### Progress on finding the share of Zn replaced by Pb that gives ZnTe (zinc blende) the wanted mean nearest-neighbour distance

Using SevenNet-l3i5+D3(BJ) in SevenNet, we searched for the share of Zn replaced by Pb that brings the mean nearest-neighbour distance of ZnTe (zinc blende) to 2.718 Å, with a tolerance of 0.020 Å. The set of settings we were able to run comprises 0, 25, 50, 75 and 100 % and nothing else.

Our starting point was 50 %, where the calculation gave 2.776 Å. Since the value was above the target and one run alone gave no indication of direction, we tried 0 % next and obtained 2.640 Å. Following a straight line through the previous two results, we expected to meet the target at about 29 %. The closest available setting, 25 %, gave 2.716 Å. This brought the search to an end after three runs: the setting 25 % gives 2.716 Å, as close to 2.718 Å as required.